Here it is shown how one of 12 crystals of four elements can be found with a volume per atom within 0.700 Å³ of 29.041 Å³. Each calculation is made with PET-OMat-S+D3(BJ) in UPET 0.3.1 and covers a single candidate.

The following table lists the mean atomic mass of each candidate, which is already known.

| candidate | structure | mean atomic mass (u) |
|---|---|---|
| In4SbAs2P | Aem2 | 95.23 |
| Zn3Pb2P2O2 | I4/mmm | 78.28 |
| Al4TeSe2S | P3 | 53.19 |
| Ga4SeC2S | I-4 | 51.74 |
| ZnHg4Se3S2 | Imm2 | 116.88 |
| KLaBrN | R3m | 67.98 |
| Zn2GaAgSe4 | I-42m | 78.03 |
| Sc6AlInN8 | C2/m | 32.72 |
| BiSbTe2S | R3m | 123.60 |
| BiSbSe2I2 | P2_1/m | 123.75 |
| Al2Ga2InN5 | Cm | 37.83 |
| Zr2HfSe2S4 | Cm | 71.90 |

From earlier results it is known that, for crystals of four elements, the volume per atom is mostly larger when the mean atomic mass is higher. This rule, which is limited to crystals of four elements, is followed here. The calculation is first made for Al4TeSe2S, giving 25.207 Å³. The value is too low. The next candidate is therefore KLaBrN, whose mean atomic mass of 67.98 u is higher, and 24.915 Å³ is found for it. With KLaBrN, the search has moved away from the target, contrary to the rule of thumb. Mean atomic mass is thus only a rough guide, and further candidates are tried. A higher mean atomic mass should bring the value up, so In4SbAs2P is chosen, with 95.23 u. Its result is 29.312 Å³. Since the result is close enough to the target, 29.041 Å³, this crystal is taken as the answer.